## Selecting among crystals that contain silicon by maximum zone-centre phonon frequency without LO shift

This section records a search among 11 crystals that contain silicon for one with a maximum zone-centre phonon frequency without LO shift of 478.7 cm⁻¹, with a tolerance of 20.0 cm⁻¹. Candidates are calculated one after another with PET-OMat-S using UPET 0.3.1.

The search is guided by the mean atomic mass, known for all candidates and given below.

```
candidate	structure	mean atomic mass (u)
SiSnPb8	Cm	180.44
SiSn	wurtzite	73.40
Zr2HfSiO8	P-4m2	43.08
MgSiN2	R3m	20.10
TiPtSi4	R-3m	59.21
NbV2WSi8	Pmmm	50.28
Ti2CoSi	F-43m	45.69
TiWSi4	F222	57.34
Nb5Mn5Si6	P31m	56.73
Ti2PdSi2	P4/mbm	51.66
NiAuSi2	Pmn2_1	77.96
```

The choice is guided by earlier results for crystals that contain silicon: within that group, those with a higher mean atomic mass mostly show a lower maximum zone-centre phonon frequency without LO shift. First, SiSn is calculated, giving a maximum zone-centre phonon frequency without LO shift of 333.7 cm⁻¹. Too low, so the search moves to a lower mean atomic mass. Zr2HfSiO8, at 43.08 u, yields 709.8 cm⁻¹. A linear estimate based on the last two results puts the required mean atomic mass at about 61.71 u. The nearest candidate left is TiPtSi4, with 59.21 u, and the calculation gives 362.2 cm⁻¹. On a straight line through the two latest results, the target corresponds to a mean atomic mass of about 53.80 u. Among the remaining candidates Ti2PdSi2 is nearest, with 51.66 u. Its value is 470.9 cm⁻¹. The search therefore ends here, after four runs, with this crystal as the answer.